Using PBEsol in the unnamed code, we searched for the pressure at which Nb3CrN4 (Imm2) has a lattice parameter c of 4.9755 Å, within 0.0030 Å. Only 0, 3, 6 and 12 GPa are available as settings for the runs.

The first run, at 6 GPa, gives 4.9429 Å. The current result is too low. Because pressure usually shortens the lattice parameters, the search moved to 0 GPa, which gave 4.9744 Å. The result is close enough to 4.9755 Å, so no further runs were needed.